# In search of the right pressure: the lattice parameter c of InBi3S6 (R3m)

For InBi3S6 (R3m), I searched for the pressure that sets its lattice parameter c to 54.564 Å, within 0.100 Å, using HSE06+D3 in VASP 6.6.1. I could only run the calculations at 0, 0.5, 1 and 1.5 GPa, so the answer has to come from those settings.

My first run, at 1 GPa, gives 55.146 Å.

So far the value was too high. It is well established that pressure usually shortens the lattice parameters, so the next setting to try was 1.5 GPa, and it gave 54.510 Å.

This is within the tolerance, so the search is over.

An interpolation between the runs suggests that exactly 54.564 Å is reached near 1.458 GPa.